Which thickness of a film with (11-20) faces gives AlBN2 (P3m1) an electron affinity of 2.76 eV? A deviation of up to 0.03 eV is accepted. The electron affinity is calculated with PBE in VASP 6.6.1. Runs are possible only at 4.3, 5.7, 7.2 and 8.6 Å.

The first setting tried is 4.3 Å. It yields 3.06 eV. The result is too high, and the first run sat at the edge of the range. So only one direction is left. Running 7.2 Å gives 2.52 eV.

The target is crossed somewhere between 4.3 Å and 7.2 Å. A run at 5.7 Å gives 2.75 eV. This is within the tolerance. The search ends.